## Selecting from crystals of three elements a crystal with a required Young's modulus

Out of 10 crystals of three elements, I looked for one with a Young's modulus of 34 GPa, within 4 GPa. Each candidate was calculated in turn using PET-OMAD-S in UPET. The volume per atom of each candidate is already known from earlier calculations and is listed in the table below.

```
candidate          volume per atom (Å³)
WBiAs (Pmn2_1)                     21.6
Y2Ge2O7 (C2/m)                     14.0
Ti2P4Te (P-6m2)                    23.8
WMoC (P3m1)                        12.3
GaInTe2 (P4/mmm)                   26.9
K3Cu3P2 (R-3m)                     22.4
PdSeS (P2_1/c)                     20.2
CaSc2Si2 (P4mm)                    28.9
InAuO2 (P6_3/mmc)                  14.6
AlPO4 (I-4)                        15.8
```

Earlier results for crystals of three elements show that those with a larger volume per atom mostly have a lower Young's modulus, and this was used to guide the choice of candidates. The search started with CaSc2Si2, giving a Young's modulus of 27 GPa. The value is below the target, so the next candidate has a smaller volume per atom. This is Ti2P4Te (23.8 Å³), which gives 33 GPa. Since this is within the tolerance, the search ended here with the crystal that was being looked for, having needed two runs.